## Selecting among crystals that contain vanadium by volume per atom

Goal: a volume per atom of 11.723 Å³, within 0.100 Å³, among 9 crystals that contain vanadium. Candidates are calculated singly with PET-OMat-S in UPET. The following table gives the known mean atomic mass for every candidate.

| candidate | mean atomic mass (u) |
|---|---|
| VPbSe3 (P6_3/mmc) | 99.0 |
| SrZrVPbO6 (F-43m) | 53.3 |
| HfV3O8 (Pmmm) | 38.3 |
| VGeO4 (Cmmm) | 31.3 |
| VMoC (P3m1) | 53.0 |
| TaVH (Cm) | 77.6 |
| V2RuRe (Heusler) | 97.3 |
| ZrVCr4C4 (C2/m) | 39.8 |
| V3As (Pm-3n) | 56.9 |

Earlier results hold a useful trend for crystals that contain vanadium. Their volumes per atom mostly rise with their mean atomic masses, so a higher mean atomic mass points to a larger volume per atom, and this guides the choice. The calculation for V2RuRe, the first candidate, gives 13.819 Å³. The result is too high. With a lower mean atomic mass of 56.9 u, V3As is next and gives 13.235 Å³. The value exceeds the target. A crystal with a lower mean atomic mass is next, VMoC with 53.0 u, and it gives 11.770 Å³. That meets the tolerance. The search ends here after three runs.